The runs below seek the biaxial strain in the (100) plane at which GaIn2BAs4 (I-4) has a mean nearest-neighbour distance of 2.294 Å, within 0.002 Å. All of them were carried out with PET-OMat-S in UPET 0.3.1. The settings available for runs are -2, -1, 0, +1 and +2 %, and each run uses exactly one of them.

The first run, at 0 %, gives 2.311 Å. The result up to here was too high. Given that stretching a crystal usually moves its atoms apart, the appropriate next setting was −1 %, and it gave 2.302 Å.

A straight line through the last two runs reaches the target at about −1.9 %. The nearest available setting is −2 %, and the run there gives 2.294 Å. This meets the target of 2.294 Å within the tolerance, and the search stopped after three runs in total.